Goal: a change in volume per atom of −9.59 % for KTaS3 (R3m), within 0.30 %, by choice of pressure. The runs are done with r2SCAN in GPAW. The choice of settings is limited to 2, 4, 6 and 8 GPa.

We start at 6 GPa and obtain −7.76 %. Too high, but a single point does not tell the direction. The second run, at 4 GPa, gives −5.66 %.

The last two runs define a line that meets the target near 7.7 GPa. Running at 8 GPa, the nearest setting, gives −9.58 %. This falls within the tolerance. The search is complete after three runs.